# Finding the pressure at which ScAuH2F2 (R3m) attains a chosen density

At what pressure does ScAuH2F2 (R3m) reach a density of 6.401 g/cm³, within 0.030 g/cm³? I addressed this with a series of PBE+D3(BJ) calculations in VASP 6.6.1. Calculations can be carried out only at the following settings: 0, 1.5, 3 and 4.5 GPa.

I began at 0 GPa and obtained 5.765 g/cm³. The value obtained so far was too low. Since pressure raises the density, I chose 3 GPa as the next setting, which gave 6.223 g/cm³. A linear estimate from the last two runs places the target near 4.2 GPa. I therefore ran at 4.5 GPa, the closest setting available, and obtained 6.394 g/cm³. This is close enough to 6.401 g/cm³ to fall within the tolerance, so no further runs were needed.

Below, each of the runs described above appears in the order in which I performed it.

| pressure (GPa) | density (g/cm³) |
|---|---|
| 0 | 5.765 |
| 3 | 6.223 |
| 4.5 | 6.394 |